In this example we search 9 crystals with the cubic perovskite structure that contain fluorine for one with an elastic constant C44 of 10.26 GPa, within 1.00 GPa. Each candidate's elastic constant C44 is calculated in turn with SevenNet-l3i5 in SevenNet 0.13.0. Here is the volume per atom of each candidate, as found in earlier calculations.

```
candidate  volume per atom (Å³)
MgAgF3                   12.671
LiMgF3                   11.943
KPbF3                    22.707
CsHgF3                   20.325
KMgF3                    13.308
KSnF3                    20.868
RbSnF3                   21.292
NaMgF3                   12.354
CsCaF3                   19.225
```

For crystals with the cubic perovskite structure that contain fluorine, earlier results suggest that the elastic constant C44 is mostly lower where the volume per atom is larger. This is our guide in choosing the next candidate.

First, MgAgF3: the calculation gives 32.10 GPa. That is too high, so we pick a crystal with a larger volume per atom: CsHgF3, whose volume per atom is 20.325 Å³. It gives 12.96 GPa. The last two results define a straight line that reaches the target at a volume per atom of about 21.405 Å³. RbSnF3, with 21.292 Å³, is the closest of the remaining crystals, and it gives 10.70 GPa. This is within the tolerance, so this crystal is the one we were looking for.